The target is a density of 6.01 g/cm³, within 0.20 g/cm³, among 11 crystals that contain silicon. Calculations with PET-OMat-S in UPET were done for one candidate at a time. For each candidate, the known mean atomic mass is shown in the table below.

```
candidate    structure  mean atomic mass (u)
Si5SnC6             C2                    28
Ti3IrSi4            Pm                    56
SrIn2Si2          P4mm                    75
Pt3IrSi2Ge2         Pm                   122
CaSi              Cmcm                    34
Zr4SiGe3          Pmm2                    76
Si7C5               Cm                    21
Co8Si7Ge            Pm                    46
LaNi2Si3        P6/mmm                    57
TaVMoSi6            P2                    55
Si4Sn              R3m                    46
```

The choice of candidates was guided by earlier results for crystals that contain silicon, in which a higher mean atomic mass is mostly accompanied by a higher density.

First, Si4Sn was calculated, and the result is 3.31 g/cm³. The result falls short of the target, so SrIn2Si2 was chosen for its higher mean atomic mass (75 u). It gives 4.06 g/cm³. As this is too low, a crystal with a higher mean atomic mass was needed, and Zr4SiGe3, at 76 u, gives 5.93 g/cm³. This is within the tolerance, so this crystal is the one that was being looked for.